Aim: find which of 9 crystals of space group Fd-3m has a mean nearest-neighbour distance of 1.826 Å, within 0.040 Å. The mean nearest-neighbour distance is calculated with PBEsol in GPAW, one candidate at a time. The mean atomic mass is already known for each candidate:

| candidate | mean atomic mass (u) |
|---|---|
| SiS2 | 30.7 |
| AlAu | 112.0 |
| TaNbC2 | 74.5 |
| AlCu | 45.3 |
| Lu2Ti2O7 | 50.7 |
| NaOs2O6 | 55.5 |
| AlAg | 67.4 |
| Sc2Si2O7 | 23.5 |
| Ni3O4 | 34.3 |

Guide for the search: in earlier results for crystals of space group Fd-3m, the mean nearest-neighbour distance is mostly larger where the mean atomic mass is higher.

Start with AlAg. The run gives 2.790 Å.

Too high. So the next candidate has a lower mean atomic mass. This is Sc2Si2O7, at 23.5 u. Result: 1.849 Å.

This crystal meets the target. The search is complete.